At which pressure does ZrPtSe4 (P2/m) reach a lattice parameter b of 3.758 Å, within 0.001 Å? We answer this with r2SCAN+D3(BJ) calculations in VASP. Any run has to use one of 0, 0.5, 1, 1.5 and 2 GPa.

A first run at 1 GPa returns 3.748 Å.

It is known that pressure usually shortens the lattice parameters. As the current value is too low, the search moves to 0 GPa and obtains 3.758 Å.

That is close enough to the target of 3.758 Å, and the search stops here.